Finding a crystal with the required effective hole mass among crystals of space group Pm-3m

Task: among 11 crystals of space group Pm-3m, identify one whose effective hole mass is 0.983 mₑ to within 0.050 mₑ. The effective hole mass is obtained with PBE calculations in Quantum ESPRESSO, one crystal at a time.

The candidates and their band gaps, as found in earlier calculations, are given in the table.

```
candidate  band gap (eV)
Sr4SeO3            2.585
K3IO               1.038
Ca3PCl3            1.846
Li4HCl3            4.794
Li8SeO3            2.728
NaLi3I4            3.969
Li8Te3O            1.519
Ca3SbN             0.428
Rb4Br3Cl           4.319
Sc3InN4            0.481
K3BrO              0.899
```

For crystals of space group Pm-3m, earlier results show the effective hole mass is mostly larger where the band gap is larger. That points the way.

The first candidate is Sr4SeO3. Its effective hole mass comes out at 0.768 mₑ. The result is too low, so a crystal with a larger band gap comes next: Li8SeO3, with a band gap of 2.728 eV. It gives 0.952 mₑ. That matches the target within the tolerance, and the search is complete after two runs.